To find where the band gap of MgZnO2 (P4/mmm) comes to 1.513 eV, within 0.020 eV, we vary the biaxial strain in the (001) plane and calculate each setting with MS2 in VASP. Each candidate setting must come from this list: -1.2, 0, +1.2 and +2.4 %.

The first run, at −1.2 %, gives 1.813 eV. The search starts at an extreme setting, and the value there is too high. That leaves only one direction to go. Setting +1.2 % comes next and yields 1.526 eV. This result lies close enough to the target of 1.513 eV, and the search ends after two runs.